We seek a crystal with a band gap of 3.16 eV, within 0.10 eV, among 12 crystals of space group P6_3mc. Each candidate is calculated in turn with PBE, using FLEUR MaX-R8.1. Before these calculations, all structures had been relaxed with PBEsol. The candidates and their known mean atomic masses are listed below.

| candidate | mean atomic mass (u) |
|---|---|
| LiTlGe | 94.65 |
| AlGa2As3 | 65.20 |
| MgHgS2 | 72.25 |
| Zn2CdTe3 | 104.33 |
| ZnS | 48.72 |
| MgZn2O3 | 33.84 |
| NbBC2 | 31.93 |
| AlGa2P3 | 43.23 |
| HgTe | 164.09 |
| Al2GaN3 | 27.62 |
| AlGa2N3 | 34.74 |
| TaBC2 | 53.95 |

Earlier results for crystals of space group P6_3mc show that the mean atomic mass and the band gap mostly move in opposite directions. This trend guides the choice of candidates.

The calculation begins with ZnS and yields 2.25 eV.

This result is too low. A crystal with a lower mean atomic mass is taken next. This is NbBC2, with a mean atomic mass of 31.93 u, and it gives 0.00 eV.

The rule of thumb fails for NbBC2, whose result lies further from the target. Other factors besides the mean atomic mass must play a role. The search proceeds. Since the result is too low, a candidate with a lower mean atomic mass is chosen. Al2GaN3 has a mean atomic mass of 27.62 u and gives 3.22 eV.

It meets the target of 3.16 eV within the tolerance. The search ends after three runs.